This section looks for a crystal among 10 crystals that contain aluminium whose band gap is 0.613 eV, give or take 0.100 eV. Candidates are calculated one by one with optB88-vdW in CP2K. The crystal structures had been relaxed beforehand with PBE. For guidance, the table below gives the known mean atomic mass of every candidate.

| candidate | structure | mean atomic mass (u) |
|---|---|---|
| Al4PN3 | Pm | 22.6 |
| ScAlGaN3 | Imm2 | 30.6 |
| HfVAlC | P-3m1 | 67.1 |
| ScAl2BN4 | Pm | 20.7 |
| AlPb2 | I4/mmm | 147.1 |
| Ti12Al3InN4 | Im-3m | 41.3 |
| AlGa4As5 | R3m | 68.0 |
| AlGaB2N4 | P3m1 | 21.8 |
| Al2In4P3N3 | Cm | 54.0 |
| Al3As2P | P3m1 | 43.6 |

The choice is guided by earlier results for crystals that contain aluminium: those whose mean atomic mass is higher mostly have a band gap that is smaller.

First up is AlGa4As5, which gives 0.262 eV.

Since the result is below the target, the next candidate should have a lower mean atomic mass. We pick Al2In4P3N3 (54.0 u), which gives 0.000 eV.

Here the trend fails: Al2In4P3N3 lands further from the target, so factors other than the mean atomic mass must play a part. The search goes on. Since the result is below the target, the next candidate should have a lower mean atomic mass. We pick Ti12Al3InN4 (41.3 u), which gives 0.000 eV.

Too low, so a lower mean atomic mass is called for. The next choice is Al4PN3, at 22.6 u, and it yields 0.624 eV.

This crystal fits the target of 0.613 eV, which ends the search.